Selection of a crystal with a required band gap from crystals that contain oxygen

From a set of 12 crystals that contain oxygen, a crystal with a band gap of 1.518 eV (tolerance 0.090 eV) is sought. The calculations are carried out with PW91+U in VASP 6.6.1, for one candidate at a time.

Earlier calculations provide the volume per atom for every candidate, as given in the following table.

| candidate | structure | volume per atom (Å³) |
|---|---|---|
| SnSiO4 | Cmmm | 10.207 |
| BaTiO3 | cubic perovskite | 13.302 |
| SiGeO4 | Cmmm | 8.855 |
| LaTiTeO2 | P4/mmm | 19.432 |
| BaMoO3 | cubic perovskite | 13.534 |
| ZnCdSn2O6 | R3 | 12.436 |
| LaTiSO2 | P4/mmm | 15.657 |
| Ta2Hg2O7 | Fd-3m | 13.562 |
| MgZnSn2O6 | R3 | 11.563 |
| LaTiSeO2 | P4/mmm | 16.888 |
| SrZnSn2O6 | R3 | 13.105 |
| CaCdO2 | P4/mmm | 14.936 |

The search is guided by earlier results for crystals that contain oxygen: in these, a larger volume per atom is mostly accompanied by a smaller band gap.

The search begins with BaMoO3, for which the calculated band gap is 0.000 eV. With the value too low, SiGeO4 is chosen next for its smaller volume per atom of 8.855 Å³. The calculation returns 2.732 eV. A linear estimate from the two most recent results places the target near a volume per atom of 10.934 Å³. The closest remaining candidate is MgZnSn2O6 (11.563 Å³), which yields 2.164 eV. Too high, so BaTiO3 is tried next, with a larger volume per atom of 13.302 Å³. Its result is 1.989 eV. After four runs, the search is closed without a result. The rule used to select candidates, taken together with the values already computed, places the required volume per atom between 13.302 Å³ and 13.534 Å³. No untried candidate lies in this range. Of the crystals examined, BaTiO3 came nearest, with 1.989 eV.